**Searching crystals that contain boron for a given minimum direct gap**

Of 9 crystals that contain boron, one is sought whose minimum direct gap is 0.501 eV, within 0.100 eV. Runs use vdW-DF in SIESTA, one candidate after another. The table lists the volume per atom for each candidate, taken from earlier calculations.

```
candidate       volume per atom (Å³)
AlBN2 (P3m1)                   8.536
ScBN2 (Pmma)                  10.612
B2PN (P-6m2)                  13.787
AlB5N6 (Amm2)                 10.453
AlB3N4 (P-43m)                 7.244
LiBS2 (R3m)                   16.133
AlBN2 (P-3m1)                 12.915
NaBS2 (R3m)                   19.103
AlBN2 (Cmm2)                  12.372
```

Earlier results for crystals that contain boron show that those with a larger volume per atom mostly have a smaller minimum direct gap. This guides the choice here, though the rule is drawn from crystals that contain boron only.

The first candidate is AlBN2 (P-3m1), with a minimum direct gap of 2.084 eV. That is too high, so next comes a crystal with a larger volume per atom: LiBS2, at 16.133 Å³. It gives 0.934 eV. Above the target, so the search moves to a larger volume per atom. NaBS2, with 19.103 Å³, gives 0.452 eV. That result meets the target of 0.501 eV, and the search stops after three runs.